The task is to find the pressure at which GeBi2Te2S2 (I-4m2) has a lattice parameter c of 10.43 Å, to within 0.02 Å. I use PBEsol in GPAW 26.7.0 for the runs. In this workflow I am limited to the settings 0, 2, 4, 6 and 8 GPa.

I start at 0 GPa, which gives 10.89 Å.

At this point the result was too high. It is known that pressure usually shortens the lattice parameters, so the next run used 4 GPa and gave 10.62 Å.

The straight line through the last two results crosses the target at about 6.8 GPa. At the nearest setting, 6 GPa, I get 10.51 Å.

Drawing a straight line through the last two points, I expect the target at about 7.5 GPa. The run at 8 GPa, the nearest setting, gives 10.42 Å.

With that, the target is met and no further runs are needed.